### Searching among films with (0001) faces that contain cobalt for a chosen density of states near the Fermi level

Goal: find which of 10 films with (0001) faces that contain cobalt has a density of states near the Fermi level of 1.6 states/eV per atom, within 0.1 states/eV per atom. We calculate the density of states near the Fermi level one candidate at a time with PBE in VASP 6.6.1. Earlier calculations give the mean nearest-neighbour distance for each candidate, listed in the table below.

```
candidate       crystal structure                     film  mean nearest-neighbour distance (Å)
Co2Rh(0001)                     –  12 Å, Rh at the surface                               2.4750
FeCo2(0001)             CdI2 type                    6.2 Å                               2.4763
AlCo2Si2(0001)              P-3m1                   13.9 Å                               2.3135
NbCo3(0001)              P6_3/mmc                    6.2 Å                               2.4910
Co5Ir2(0001)                    –  14 Å, Ir at the surface                               2.4765
TaCo3(0001)                  R-3m                   10.4 Å                               2.4888
Co(0001)                      hcp                   12.1 Å                               2.4307
Fe4CoNi2(0001)               R-3m                   17.2 Å                               2.3882
Co5Ag2(0001)                    –  14 Å, Ag at the surface                               2.4526
Co2Ag(0001)                     –   7 Å, Co at the surface                               2.7206
```

For films with (0001) faces that contain cobalt, earlier results link a larger mean nearest-neighbour distance to a higher density of states near the Fermi level in most cases. That guides which candidate comes next.

First candidate: NbCo3(0001). Its density of states near the Fermi level comes out at 1.9 states/eV per atom.

The result lies above the target. Next is Co(0001), whose mean nearest-neighbour distance is smaller (2.4307 Å), and it yields 0.9 states/eV per atom.

We fit a straight line to the last two results and find a mean nearest-neighbour distance of about 2.4729 Å. Among the rest, Co2Rh(0001) (2.4750 Å) is nearest. It gives 1.1 states/eV per atom.

Below target, so a larger mean nearest-neighbour distance is next: TaCo3(0001) (2.4888 Å) gives 1.6 states/eV per atom.

The result meets the target of 1.6 states/eV per atom, so this crystal is the answer.